At which biaxial strain in the (001) plane does the strain normal to the plane of Sr2TiRuO6 (P4/mmm) come to 2.01 %, within 0.30 %? Calculations with PET-OMat-S in UPET 0.3.1 are used to answer this. Calculations are available only at the following settings: -3, -1.5, +1.5 and +3 %.

The first setting tried is -3 %, and the value there is 2.61 %. It is known that a crystal that is stretched in a plane usually gets thinner across it. With the current value too high, the next run therefore uses +1.5 % and returns -1.08 %.

The results at -3 % and +1.5 % lie on either side of the target. A run at -1.5 %, between them, gives 1.30 %. The target of 2.01 % is bracketed by the neighbouring settings -3 % and -1.5 %, but neither result lies within the tolerance. The closest is -3 %, which gives 2.61 %. A linear interpolation between the two results suggests that the target would be reached at around -2.3 %. No setting is therefore selected.